Our task is to find a crystal. It should have a minimum direct gap of 2.8 eV, within 0.2 eV. The candidates are 11 crystals that contain potassium, and we calculate them one by one with HSE06@PBE in GPAW. All structures had been relaxed in advance. That relaxation used PBEsol, a different method. Each candidate has a known mean atomic mass. The following table lists them.

| candidate | mean atomic mass (u) |
|---|---|
| K4PdPtC4 (P-3m1) | 50.6 |
| KTaF6 (P4_2/mcm) | 41.8 |
| KBaZrNbO6 (F-43m) | 45.7 |
| K2PNO6 (Pm) | 21.9 |
| CsKF2 (P4/mmm) | 52.5 |
| KSrIn3P4 (P-43m) | 66.1 |
| K2AuAs (Cmcm) | 87.5 |
| CsKY2Cd2N4 (I-42m) | 63.1 |
| KLiZnS2 (I-4m2) | 35.1 |
| K2NaInF6 (Fm-3m) | 33.0 |
| KBr2Cl (P4/mmm) | 58.6 |

Here is a useful pattern from earlier results. Among crystals that contain potassium, the minimum direct gap is mostly smaller when the mean atomic mass is higher. This guides the search.

1. We start with K2PNO6. The calculation gives 5.3 eV.
2. This result is too high. So we pick a crystal with a higher mean atomic mass. We choose KTaF6, whose mean atomic mass is 41.8 u. It gives 9.0 eV.
3. The result for KTaF6 moved away from the target. This goes against the rule of thumb. So the mean atomic mass is not all that counts. We continue the search. Being above the target, this calls for a higher mean atomic mass. KSrIn3P4, at 66.1 u, gives 0.9 eV.
4. A linear estimate from the last two results places the target near a mean atomic mass of 60.4 u. The closest remaining candidate is KBr2Cl, at 58.6 u, giving 2.8 eV.

Here we have found the crystal we were looking for. No more candidates need checking.